## Screening films that contain oxygen for a desired electron affinity

Calculations with HSE03 in the unnamed code are made for one candidate after another, to find which of 8 films that contain oxygen has an electron affinity of 2.92 eV within 0.10 eV. Structural relaxation had been carried out earlier with PBEsol, not with the method of these calculations.

The band gap of every candidate is known from previous calculations and is tabulated as follows.

| candidate | crystal structure | film | band gap (eV) |
|---|---|---|---|
| TaAlO4(001) | C2/m | 18.4 Å | 5.194 |
| KLaTi2O6(100) | I-42m | 5.5 Å | 4.488 |
| SnO2(010) | Pbca | 14.5 Å | 2.785 |
| ZrTiO4(100) | Pmn2_1 | 5.8 Å | 5.532 |
| ScZnGaO4(11-20) | R3m | 6.5 Å | 4.100 |
| Li10V3Al5Co2O20(100) | – | 10 Å, Co at the surface | 0.380 |
| NbVO5(010) | Cm | 5.5 Å | 2.918 |
| HfO2(100) | P4_2/nmc | 8.9 Å | 4.370 |

For films that contain oxygen, previous results indicate that the electron affinity is mostly smaller where the band gap is larger. Candidates are chosen accordingly. For the first candidate, HfO2(100), the electron affinity is found to be 1.44 eV. The value lies below the target. The next candidate has a smaller band gap: NbVO5(010), at 2.918 eV, which gives 4.52 eV. A linear estimate places the target at a band gap of about 3.672 eV. Among the remaining candidates, ScZnGaO4(11-20) is nearest with 4.100 eV, and its result is 2.94 eV. This crystal fulfils the requirement. No further candidates are examined.